To find where the mean nearest-neighbour distance of V2PtP2Br2 (C2/m) comes to 2.4042 Å, within 0.0007 Å, we vary the strain along [100] under uniaxial stress and calculate each setting with PBE in VASP 6.6.1. Each candidate setting must come from this list: -2, -1, 0, +1 and +2 %.

At 0 %, the calculation returns 2.4115 Å. So far the result is too high, and physics points the way: stretching a crystal usually moves its atoms apart. The search therefore tries −1 % and obtains 2.4078 Å. A straight line through the last two runs reaches the target at about −2.0 %. The nearest available setting is −2 %, and it gives 2.4043 Å. That meets the target of 2.4042 Å within the tolerance, so no further runs are needed.